Goal: find the pressure that gives GaNi3Ag3Bi (Pmm2) a lattice parameter c of 4.754 Å, to within 0.060 Å. Each run is a PBEsol calculation in Quantum ESPRESSO. Calculations exist for 0, 2.5, 5 and 10 GPa and for no other settings.

The first run, at 0 GPa, gives 5.886 Å. Because pressure usually shortens the lattice parameters, a result that is too high calls for a move toward 2.5 GPa. That run gives 5.742 Å. The last step went the right way but not far enough. The next run, at 5 GPa, gives 5.557 Å. The change was in the right direction but too small. A run further on, at 10 GPa, gives 4.774 Å. This is within the tolerance, so the search ends.